### Screening crystals that contain phosphorus for a target minimum direct gap

The aim is to find, among 9 crystals that contain phosphorus, a crystal whose minimum direct gap is 1.555 eV to within 0.040 eV. Candidates are calculated one after another using SCAN in VASP. The geometries were not optimised in these runs but taken from relaxations performed with PBE. Each candidate is listed below together with its known mean atomic mass.

| candidate | structure | mean atomic mass (u) |
|---|---|---|
| Al2SbP | R3m | 51.7 |
| B2PN | R3m | 16.7 |
| Ga5AsP4 | Imm2 | 54.7 |
| In4AsP3 | Cm | 78.4 |
| In5AsP4 | Imm2 | 77.3 |
| AlIn3AsP3 | Pm | 67.4 |
| Al5AsP4 | Imm2 | 33.4 |
| AlInAsP | P3m1 | 61.9 |
| Mg2PBr | R3m | 39.9 |

In earlier results for crystals that contain phosphorus, the mean atomic mass and the minimum direct gap mostly move in opposite directions, so that a higher mean atomic mass tends to accompany a smaller minimum direct gap. This informs the choice of candidate.

The first result, for AlInAsP, is 1.011 eV. The last value being too low, Mg2PBr follows, with a lower mean atomic mass of 39.9 u. It returns 0.817 eV. The value for Mg2PBr runs counter to the rule of thumb, moving away from the target. Mean atomic mass is therefore not the sole guide, and further candidates are considered. Being too low, the last result points to a lower mean atomic mass. B2PN, with 16.7 u, is calculated next and gives 1.564 eV. This is the crystal that was sought, and the search ends here.